Using SevenNet at the SevenNet-l3i5 level, we search for the biaxial strain in the (110) plane that brings the mean nearest-neighbour distance of Sr3TiRuO7 (I4mm) to 2.111 Å within 0.003 Å. The accessible settings are limited to -4.5, -3, -1.5 and 0 %.

At 0 %, the initial calculation yields 2.130 Å. Physical reasoning sets the next step: stretching a crystal usually moves its atoms apart. As the value is too high, the search continues at -3 % and obtains 2.093 Å. Following a straight line through the latest pair of runs points to roughly -1.5 %. The calculation at -1.5 % returns 2.111 Å. Agreement with the target of 2.111 Å is within the tolerance, which concludes the search after three runs.